Which pressure gives TaC (rock salt) a density of 14.97 g/cm³ within 0.02 g/cm³? Calculations with PBEsol in Quantum ESPRESSO answer this. No settings other than 0, 2.5, 5 and 7.5 GPa can be run.

At 0 GPa, the first calculation yields 14.65 g/cm³. The current value is too low. It is known that pressure raises the density. Accordingly, 5 GPa comes next and yields 14.86 g/cm³. A straight line through the two latest results crosses the target at roughly 7.6 GPa. With 7.5 GPa as the nearest available setting, the run gives 14.96 g/cm³. The tolerance is met, and the search concludes.